Which biaxial strain in the plane normal to [001] gives Ti3Al (P6_3/mmc) the wanted pressure

Target: a pressure of -1.9 GPa, within 0.4 GPa, for Ti3Al (P6_3/mmc). Setting varied: biaxial strain in the plane normal to [001]. Method: r2SCAN in the unnamed plane-wave code. The accessible settings are limited to -4.25, -4.07, -1.35, -1.3, +0.48, +0.71, +1.34, +2.13, +2.51 and +3.09 %.

Starting at -4.07 %, the value is 8.5 GPa.

So far the result is too high. Because stretching a crystal lowers the pressure in it, the search moves to +1.34 %. The result there is -2.1 GPa.

That result meets the target of -1.9 GPa within the tolerance. The search stops after two runs.

By interpolation, the setting for exactly -1.9 GPa is about +1.2379 %.